## Finding a crystal of a chosen band gap among crystals that contain lutetium

Target: a band gap of 3.633 eV, within 0.200 eV, among 11 crystals that contain lutetium. Each candidate is calculated in turn with PBEsol in GPAW.

Known in advance for all candidates is the mean atomic mass, given in the following table.

```
candidate	structure	mean atomic mass (u)
CsLuS2	R-3m	93
LuScTaNbO8	P2	52
Lu2AgGe2	P4/mbm	121
LuZrTaV	Pmm2	125
LuFe6Si3Ge3	P-6m2	62
LuTe	rock salt	151
LuTa3O9	P2_1/m	66
LuScAl2O6	P-6m2	37
LaLuO3	P-3m1	72
LuScBiP	P2_1/m	115
LuYCl5F	I4mm	58
```

The choice was guided by earlier results for crystals that contain lutetium: where the mean atomic mass is higher, the band gap is mostly smaller. Lu2AgGe2 is calculated first. Its band gap comes out as 0.000 eV. To bring the result up, LuScTaNbO8 is calculated next, with a lower mean atomic mass of 52 u. It gives 3.683 eV. The crystal sought has been found.